The search covers 13 crystals of space group I4/mmm, looking for a maximum zone-centre phonon frequency without LO shift of 251 cm⁻¹ within 20 cm⁻¹, and each candidate is calculated individually with SevenNet-l3i5 in SevenNet.

For each candidate, the mean nearest-neighbour distance is known from previous calculations and is shown below.

| candidate | mean nearest-neighbour distance (Å) |
|---|---|
| BaCaAs | 3.09 |
| BaSrAs | 3.24 |
| BaMgAs | 2.85 |
| LiTlAg2 | 2.99 |
| Cr2In | 2.55 |
| Zn2Cd3S5 | 2.62 |
| Ti2N2O | 1.90 |
| K5Br4Cl | 3.28 |
| Na2PbO2 | 2.25 |
| MoSi2 | 2.60 |
| Sr4Sb2O | 2.86 |
| LiLaTi4Pb2O12 | 2.12 |
| ZrW2Si2 | 2.57 |

Earlier results for crystals of space group I4/mmm show that those with a larger mean nearest-neighbour distance mostly have a lower maximum zone-centre phonon frequency without LO shift, which helps guide the choice of the next candidate.

For the first candidate, Ti2N2O, the calculated maximum zone-centre phonon frequency without LO shift is 693 cm⁻¹. That is too high, so the next candidate should have a mean nearest-neighbour distance that is larger: BaMgAs, with 2.85 Å. It gives 294 cm⁻¹. The last two results, joined by a straight line, suggest a mean nearest-neighbour distance of about 2.95 Å. That makes LiTlAg2 the next choice, with 2.99 Å, and it returns 257 cm⁻¹. This crystal fits the requirement, so no further candidates need to be checked.